Which of these 10 crystals of space group F-43m that contain iridium has a bulk modulus of 190.20 GPa, within 6.00 GPa? To answer that, the candidates were calculated one at a time with PBEsol in GPAW. We already have the formation energy of each candidate from previous calculations. They are:

```
candidate  formation energy (eV/atom)
TiIrWMo                        -0.314
ZrTiIrMo                       -0.533
LiBeCuIr                       -0.141
Li2ZnIr                        -0.130
TiAlCuIr                       -0.642
Li2CdIr                        -0.017
TiTaIrMo                       -0.571
TiAlIrRu                       -0.950
TiVIrMo                        -0.522
TiAlAgIr                       -0.498
```

Among crystals of space group F-43m that contain iridium, a higher formation energy has mostly gone with a lower bulk modulus in earlier results. I used that to guide the choice.

For the first run I took Li2CdIr, and the result is 84.80 GPa. This is less than the target, which points toward a lower formation energy. TiAlAgIr, with -0.498 eV/atom, gives 186.27 GPa. That is close enough to 190.20 GPa, so the search stops with this crystal.